Using PBEsol in VASP 6.6.1, I searched for the share of F replaced by Br that brings the shear modulus of NaF (rock salt) to 12.15 GPa, within 0.60 GPa. The settings are limited to 0, 25, 50, 75 and 100 %, so any run has to use one of them.

The search began at 25 %, with a result of 20.35 GPa. The value is too high, and one run alone does not show the direction. A second run at 75 % gave 13.57 GPa. The last step went the right way but not far enough, so I went on to 100 %. It gave 12.16 GPa. Since this lies within the tolerance, no further runs were needed. The search took three runs in total.